We calculate the maximum atomic spin moment of CeIr3B (Pm-3m) with PBEsol in VASP 6.6.1 at several values of the biaxial strain in the (001) plane until it equals 0.08 μB within 0.01 μB. The calculations can be run at -2.4, -1.6, -0.8 and 0 % and at no other setting.

A first run at 0 % yields 0.17 μB. Since the first run, at an end setting, already gave a value that is too high, only one side is left. Next: −1.6 %, giving 0.13 μB.

Right direction, not far enough, so −2.4 % is next: 0.08 μB. This is within the tolerance of the target, so the search ends.